The question here is at which biaxial strain in the (110) plane the volume per atom of ZrNb2CN2 (I4/mmm) reaches 11.9 Å³, within 0.1 Å³. We answer it with MACE-MPA-0 calculations in MACE 0.3.16. Only a fixed set of settings is available for runs, namely -1.5, 0, +1.5 and +3 %.

Our first run is at 0 %, with a result of 11.7 Å³.

The value so far is too low. Since stretching a crystal usually gives it more volume, the next setting to try is +3 %, and it gives 12.2 Å³.

Drawing a straight line through the last two results puts the target near +1.2 %. We run the closest setting, +1.5 %, and get 11.9 Å³.

With that, the result is inside the tolerance and no further runs are needed.